Using CP2K with rev-vdW-DF2, the workflow calculates the elastic constant C11 of 14 crystals that contain molybdenum one by one until it finds a value of 233.7 GPa, within 10.0 GPa. For each candidate, the mean nearest-neighbour distance is known from previous calculations. The values are as follows.

| candidate | structure | mean nearest-neighbour distance (Å) |
|---|---|---|
| MoTe2 | P6_3/mmc | 2.755 |
| HfMoS4 | P-6m2 | 2.482 |
| WMoS4 | P-6m2 | 2.414 |
| MoSeS | P3m1 | 2.484 |
| TaW2Mo | F-43m | 2.762 |
| MoSnS4 | P-6m2 | 2.534 |
| TaMoSe2S2 | P-6m2 | 2.510 |
| WMoTe4 | P-6m2 | 2.757 |
| TiMoN2 | P4/mmm | 2.142 |
| MoS2 | P6_3/mmc | 2.417 |
| TaMoS4 | P-6m2 | 2.442 |
| TaMoSe4 | P-6m2 | 2.580 |
| NbMoSe3S | P3m1 | 2.537 |
| WMoSe4 | P-6m2 | 2.551 |

In earlier results for crystals that contain molybdenum, crystals whose mean nearest-neighbour distance is larger mostly have an elastic constant C11 that is lower, which serves as a guide for the selection. Starting the search, TaMoS4 is calculated first and gives 215.5 GPa. This is too low, so the next candidate should have a smaller mean nearest-neighbour distance. The choice is MoS2, whose mean nearest-neighbour distance is 2.417 Å, and it gives 221.8 GPa. Since the result lies below the target, a crystal with a smaller mean nearest-neighbour distance is taken next: WMoS4, at 2.414 Å, which gives 235.8 GPa. With this value the crystal meets the requirement, and no further candidates need to be calculated.